The aim is to find the pressure at which the density of P4S5 (P2_1/m) reaches 2.439 g/cm³, within 0.020 g/cm³. Calculations with r2SCAN+D3(BJ) in VASP 6.6.1 answer this. The calculations are available only at the following settings: 0, 1, 2 and 3 GPa.

The search begins at 0 GPa, which gives 2.305 g/cm³. The value obtained so far was too low. It is known that pressure raises the density. The next run therefore used 2 GPa, on the side this points to. It gave 2.542 g/cm³.

A linear estimate puts the target at roughly 1.1 GPa. The nearest setting, 1 GPa, gives 2.440 g/cm³. The result meets the target of 2.439 g/cm³ within the tolerance. No further run is needed, and the search ends after three runs.